**Finding the pressure at which GaIn5As3N3 (P3m1) reaches a target mean nearest-neighbour distance**

Here is how I found the pressure at which GaIn5As3N3 (P3m1) has a mean nearest-neighbour distance of 2.3850 Å, to within 0.0050 Å. All runs were done with PBEsol in VASP. I should add that I can only run the calculations at 0, 5, 10 and 20 GPa and at nothing in between.

The first setting was 0 GPa, with a result of 2.4909 Å. The value so far was too high, and since pressure usually brings the atoms closer together, the next setting had to lie on the side that corrects this. I chose 10 GPa, which gave 2.4305 Å. The last two runs, joined by a straight line, point to about 17.5 GPa. I ran the nearest setting available, 20 GPa, which came out at 2.3858 Å. Since this lies within the tolerance, the search was complete after three runs.